This search asks which biaxial strain in the (001) plane gives Sr2NbAlO6 (P4/mmm) a mean nearest-neighbour distance of 2.094 Å, within 0.001 Å. The calculations are done with optB88-vdW in SIESTA 5.4.2. Runs can be done at -1.6, -0.8, 0, +0.8 and +1.6 %, but not at any setting in between or beyond.

The search begins at 0 %, with a result of 2.099 Å. So far the value is too high. Since stretching a crystal usually moves its atoms apart, the next setting to try is -1.6 %, which gives 2.085 Å. From a straight line through the two latest results, the target should be reached at about -0.57 %. Running at -0.8 %, the nearest option, gives 2.094 Å. That meets the target: at -0.8 % the result is 2.094 Å, after three runs in total.